For ScGaN2 (P4/mmm), I searched for the biaxial strain in the (100) plane that sets its volume per atom to 10.63 Å³, within 0.01 Å³, using PBEsol in VASP 6.6.1. The settings available to me were limited to -0.5, 0, +0.5 and +1 %.

At 0 %, the result is 10.47 Å³. So far the value was too low. It is well established that stretching a crystal usually gives it more volume, so the next setting to try was +0.5 %, and it gave 10.55 Å³. A straight line through the last two runs reaches the target at about +1.00 %. The nearest setting available is +1 %, and it gives 10.63 Å³. This is within the tolerance, so the search is over.

The following table collects each of the runs mentioned so far, from first to last.

```
strain (%)  volume per atom (Å³)
0                          10.47
0.5                        10.55
1                          10.63
```